## Candidate selection for a required band gap among films that contain oxygen

The task is to find which of 10 films that contain oxygen has a band gap of 3.954 eV, to within 0.100 eV. The band gap is calculated for one candidate at a time with r2SCAN in the unnamed code. The mean nearest-neighbour distance of each candidate is known from earlier calculations and is listed below.

```
candidate         crystal structure    film  mean nearest-neighbour distance (Å)
YVO4(101)                    I4_1/a   4.6 Å                                 1.79
Sr2HfSiO6(110)                Fm-3m   5.5 Å                                 1.91
ScInCu2O4(11-20)              P-3m1   4.9 Å                                 1.87
PbO2(010)                      Pbcn  11.9 Å                                 2.12
MgTiO3(0001)                    R-3   9.4 Å                                 1.85
SnO2(001)                      Pbcn   7.9 Å                                 2.01
ZnGeO3(001)                    Pnma  10.0 Å                                 1.90
Sr2MgB2O6(100)                 C2/m  11.8 Å                                 1.66
CeO2(100)                  I4_1/amd   8.5 Å                                 2.15
SrMoO4(001)                  I4_1/a   6.1 Å                                 1.89
```

Among films that contain oxygen, a larger mean nearest-neighbour distance has generally gone with a smaller band gap in earlier results, and the search is steered accordingly.

The first candidate is YVO4(101), with a band gap of 3.847 eV.

The value falls short of the target. We therefore moved to Sr2MgB2O6(100), whose mean nearest-neighbour distance is smaller at 1.66 Å, and obtained 3.929 eV.

This crystal meets the requirement, and no further candidates need checking.